Using HSE06@PBE in GPAW, we searched for the strain along [111] under uniaxial stress at which the minimum direct gap of GaN (zinc blende) came to 2.49 eV, within 0.01 eV. The atomic positions and cell shapes came from an earlier relaxation with PBE. We were able to run the calculations at -1.5, 0, +1.5 and +3 % and at no other settings.

At 0 %, the first calculation gave 2.74 eV. The value was above the target. Since one run could not show the direction, a second run was made at −1.5 %, which gave 2.75 eV. The last step had moved the result away from the target, so the search turned to the other side. The run at +1.5 % gave 2.63 eV. Since the last step moved toward the target without reaching it, the next run was made further on, at +3 %, and gave 2.49 eV. This met the target of 2.49 eV within the tolerance, so the search was complete.